At which strain along [1-100] under uniaxial stress does the volume per atom of SrCd2As2 (P-3m1) come to 25.95 Å³, within 0.02 Å³? This was determined from PET-MAD-S 1.6 calculations in UPET 0.3.1. Only the settings 0, +1, +2 and +3 % are accessible in the present set of runs.

Our initial setting of 0 % gives 25.83 Å³.

At this stage the result was too low. It is known that stretching a crystal usually gives it more volume, so +1 % was chosen next, giving 25.96 Å³.

This lies within the tolerance, and the search for 25.95 Å³ ended after two runs.

Exactly 25.95 Å³ would follow at approximately +0.92 %, as interpolated between the runs.